Using r2SCAN in the unnamed plane-wave code, we calculated the elastic constant C11 of one candidate at a time, looking among 11 crystals that contain gallium for a value of 284.0 GPa within 10.0 GPa.

The table below lists the formation energy of each candidate, taken from earlier calculations.

| candidate | formation energy (eV/atom) |
|---|---|
| AlGa2In3N6 (P3m1) | −0.44 |
| GaAg2BSe4 (I-4) | −0.33 |
| GaPt3 (Cu3Au type) | −0.46 |
| GaN (zinc blende) | −0.65 |
| Lu2Ga8Cu (P4/mmm) | −0.38 |
| AlGaNi2 (Heusler) | −0.52 |
| YGaN2 (P4/mmm) | −0.79 |
| LaGa3Rh (I4mm) | −0.77 |
| GaAgTe2 (I-42d) | −0.34 |
| Al3Ga2InN6 (P31m) | −1.01 |
| AlGaIn2S6 (P-6m2) | −0.81 |

The choice was guided by earlier results for crystals that contain gallium: among them, a higher formation energy mostly came with a lower elastic constant C11.

Starting with YGaN2, we found an elastic constant C11 of 336.1 GPa. Being too high, the result led to the choice of GaN, a crystal with a higher formation energy of −0.65 eV/atom, which yielded 284.5 GPa. This crystal fell within the tolerance, so the search was complete after two runs.